### Candidates among crystals that contain bismuth for a required formation energy

Calculations with MACE-MPA-0 in MACE were performed for one candidate at a time, in order to identify among 14 crystals that contain bismuth one whose formation energy is -0.6168 eV/atom, within 0.1000 eV/atom.

For each candidate, the volume per atom is known from previous calculations and is shown in the table below.

| candidate | volume per atom (Å³) |
|---|---|
| LaTi2BiO6 (Pmm2) | 14.5 |
| GaBi5 (P-62m) | 30.2 |
| K4BiPO5 (Amm2) | 23.3 |
| BiSb7 (R3m) | 33.0 |
| AlBiO3 (R-3c) | 11.2 |
| Cu2BiCl (R3m) | 22.2 |
| SrBi3 (Cu3Au type) | 32.8 |
| ScPb2BiO6 (Amm2) | 15.4 |
| Y2BiO2 (I4/mmm) | 20.5 |
| YBi2 (Cmce) | 30.7 |
| NaBiTe2 (R-3m) | 33.6 |
| Ce2AlBiO6 (P4/mmm) | 14.0 |
| YBiH2O4 (Pm) | 12.2 |
| BaNaZrBiO6 (P4/nmm) | 15.1 |

For crystals that contain bismuth, earlier results indicate that the formation energy is mostly higher where the volume per atom is larger. This was taken into account when the candidates were chosen. The search was begun with Y2BiO2, for which -2.7676 eV/atom was obtained. This result is too low, so a candidate with a larger volume per atom was taken next: NaBiTe2, with a volume per atom of 33.6 Å³. It gave -0.5797 eV/atom. The target is met by NaBiTe2, at -0.5797 eV/atom.